### Finding the share of S replaced by Te that gives CuInS2 (I-42d) the right formation energy

To settle which share of S replaced by Te yields a formation energy of -0.322 eV/atom for CuInS2 (I-42d), within 0.010 eV/atom, a series of PET-OMat-S calculations was run in UPET 0.3.1. Runs are available at 0, 25, 50, 75 and 100 % and at no other settings.

Starting at 25 %, the calculation returns -0.416 eV/atom. Since the value is too low and the direction is not yet known, a second run is made at 50 %. It yields -0.365 eV/atom.

On a linear estimate, the target lies at about 71 %. The nearest setting that can be used is 75 %, and it gives -0.317 eV/atom. That falls inside the tolerance, which brings the search to a close.